### Searching crystals that contain arsenic for a chosen effective electron mass

In this example, the question is which of 12 crystals that contain arsenic has an effective electron mass of 0.607 mₑ, within 0.030 mₑ. We calculate the effective electron mass for one candidate at a time, using LDA in CP2K 2026.2. As a preparation step, all crystal structures were relaxed with PBEsol. Here is the band gap of every candidate, taken from earlier calculations:

<table>
<tr><th>candidate</th><th>band gap (eV)</th></tr>
<tr><td>Rb3As5O9 (P31m)</td><td>2.83</td></tr>
<tr><td>FeAsS (P2_1/c)</td><td>0.75</td></tr>
<tr><td>Cs3As5O9 (P31m)</td><td>2.92</td></tr>
<tr><td>Al3SbAsP (Pmm2)</td><td>0.69</td></tr>
<tr><td>Al3SbAs2 (P3m1)</td><td>0.35</td></tr>
<tr><td>Ga3AsP2 (Cc)</td><td>1.14</td></tr>
<tr><td>Al2AsPO8 (I-4)</td><td>4.62</td></tr>
<tr><td>Al3In2As5 (R3m)</td><td>0.58</td></tr>
<tr><td>AlGaInAs3 (Imm2)</td><td>0.32</td></tr>
<tr><td>Al5In2Sb4AsP2 (Cm)</td><td>0.45</td></tr>
<tr><td>Al5In2Sb3AsP3 (Cm)</td><td>0.53</td></tr>
<tr><td>AlGa5As3P3 (Cm)</td><td>0.88</td></tr>
</table>

Here a trend helps: among crystals that contain arsenic, a larger band gap mostly goes with a larger effective electron mass, according to earlier results. This guides which candidate to try next.

First on the list is Al2AsPO8, which gives an effective electron mass of 0.748 mₑ. The value lies above the target. A crystal with a smaller band gap is therefore next: Cs3As5O9, whose band gap is 2.92 eV. It gives 0.594 mₑ. This crystal matches the target, which ends the search after two runs.